## Finding the share of Hf replaced by Zr that gives Hf3AlN (Cmcm) a set transverse speed of sound

At which share of Hf replaced by Zr does Hf3AlN (Cmcm) reach a transverse speed of sound of 3.50 km/s, within 0.04 km/s? PET-OMAD-S calculations in UPET 0.3.1 answer this. Only the settings 0, 33.3, 66.7, 83.3 and 100 % are available for runs.

The run at 66.7 % comes out at 3.12 km/s. The value falls short of the target. A second run at 83.3 %, to find the direction, gives 3.30 km/s. The trend is right but too small, so 100 % follows and gives 3.52 km/s. This is within the tolerance of the target, so the search ends. Exactly 3.50 km/s would need about 98.5 %, by interpolation between runs.